**Finding the biaxial strain in the (110) plane that gives ScAlN2 (P4/mmm) a target volume per atom**

At which biaxial strain in the (110) plane does the volume per atom of ScAlN2 (P4/mmm) come to 10.07 Å³, within 0.02 Å³? To answer this, PBE calculations are run in Quantum ESPRESSO 7.5 at several settings. Runs are available only at the following settings: -1.6, -0.8, 0, +0.8 and +1.6 %.

The search starts at 0 %, where the result is 10.18 Å³. The current result is too high. Since stretching a crystal usually gives it more volume, the next setting is chosen on the side that corrects this, which is −0.8 %. It gives 10.07 Å³. This result is within the tolerance, so the search ends here.